## Finding the biaxial strain in the (0001) plane that gives HfSeS (P3m1) a wanted density

At which biaxial strain in the (0001) plane does the density of HfSeS (P3m1) reach 6.618 g/cm³, within 0.020 g/cm³? We answer this with r2SCAN+D3(BJ) calculations in VASP. The choice is limited to -1.5, 0, +1.5 and +3 %, the only settings at which runs can be made.

The search begins at 0 %, which gives 6.785 g/cm³.

Because stretching a crystal usually lowers its density, a value that is too high points to +3 %. That run gives 6.487 g/cm³.

A linear estimate from the last two runs points to about +1.7 %, so we run at +1.5 %, the closest setting, and get 6.631 g/cm³.

The result is within the tolerance, so no more runs are needed. The search took three runs.

Here are all the runs from this text, in the order they were carried out.

```
strain (%)  density (g/cm³)
0                     6.785
3                     6.487
1.5                   6.631
```